Target: minimum direct gap equal to 4.7 eV within 0.1 eV, among 8 films with (11-20) faces. Method r2SCAN+D3(BJ)-ATM, code unnamed, one candidate per run.

Known mean nearest-neighbour distances from earlier calculations, per candidate:

| candidate | crystal structure | film | mean nearest-neighbour distance (Å) |
|---|---|---|---|
| Ga2SbP(11-20) | R3m | 8.3 Å | 2.413 |
| CsCd4P3(11-20) | R-3m | 6.5 Å | 2.690 |
| In4CdSb4S(11-20) | R3m | 9.1 Å | 2.713 |
| Al3InBAs5(11-20) | R3m | 3.9 Å | 2.292 |
| Ga2SbAs(11-20) | P3m1 | 6.3 Å | 2.482 |
| Y2O3(11-20) | P-3m1 | 7.3 Å | 2.166 |
| SrTa2O6(11-20) | P-31m | 10.6 Å | 1.973 |
| KCaCO3F(11-20) | P-6m2 | 12.9 Å | 1.760 |

The choice is guided by earlier results for films with (11-20) faces, where a larger mean nearest-neighbour distance mostly came with a smaller minimum direct gap. First candidate: In4CdSb4S(11-20), with a minimum direct gap of 1.2 eV. Too low, so next a crystal with a smaller mean nearest-neighbour distance: SrTa2O6(11-20) (1.973 Å), which gives 4.7 eV. This crystal meets the target within the tolerance. Total: two runs.